For TiRu (CsCl type), I determine with PBEsol calculations in ABINIT the pressure at which the lattice parameter a comes to 3.031 Å within 0.001 Å. I could only run calculations at 0, 2, 4 and 6 GPa, so the answer is restricted to these settings.

At 0 GPa, the first calculation yields 3.048 Å.

At this point my result was too high. It is known that pressure usually shortens the lattice parameters, so the next setting I chose was 4 GPa, and it yielded 3.031 Å.

The result agrees with 3.031 Å within the tolerance, which concluded the search. In total I made two runs.